Selecting one of the crystals that contain tellurium by its formation energy

The question was which of 14 crystals that contain tellurium had a formation energy of -2.2159 eV/atom, within 0.0800 eV/atom. The formation energy was calculated with PBEsol in ABINIT, one candidate at a time.

For every candidate, the mean atomic mass had been known beforehand. The values are given below.

```
candidate,structure,mean atomic mass (u)
Sc2Sn2Te4Se,Cm,101.9
Ge3SnTe4,R-3m,105.9
LiInTe2,P3m1,94.2
GeBi2Te2Se2,R-3m,129.1
Sc2GeTe4,Cccm,96.1
SrZrTeO2,P4/mmm,67.7
Cd2TeSe,Cm,107.8
MgHg4Te5,I-4m2,146.5
Be4TeO7,F-43m,23.0
NaLiGeTeO6,R3,32.6
Mg3Zn3TeSe5,P31m,66.0
Ga2CdTe4,I-4,108.9
ZnHg2Te3,P3m1,141.6
Hg2TeSe,P3m1,151.9
```

Among crystals that contain tellurium, a higher mean atomic mass had mostly gone with a higher formation energy in earlier results. The choice of candidates followed this trend. For Ga2CdTe4, the first candidate, the formation energy was -0.3270 eV/atom. The result exceeded the target, and a candidate with a lower mean atomic mass was chosen, Be4TeO7 at 23.0 u. This gave -2.2052 eV/atom. The crystal examined last was accordingly the one being looked for.